Pressure as a means of setting the lattice parameter c of Ga2PN (P-4m2)

Using MACE 0.3.16 at the MACE-MPA-0 level, we search for the pressure at which the lattice parameter c of Ga2PN (P-4m2) equals 5.21 Å within 0.01 Å. The set of settings at which runs were possible comprises 0, 2, 4 and 8 GPa and no others.

An initial calculation at 8 GPa yields 5.10 Å. The current value is too low. As pressure usually shortens the lattice parameters, the appropriate next setting is 4 GPa, for which the calculation returned 5.14 Å. The last step went in the right direction but not far enough, so the next run is made further on, at 2 GPa. It gives 5.18 Å. The straight line through the preceding two runs meets the target at roughly 0.5 GPa. At the nearest available setting, 0 GPa, the result is 5.21 Å. This falls within the tolerance, and the search is accordingly concluded.

The runs described above are listed below in the order in which they were carried out.

| pressure (GPa) | c (Å) |
|---|---|
| 8 | 5.10 |
| 4 | 5.14 |
| 2 | 5.18 |
| 0 | 5.21 |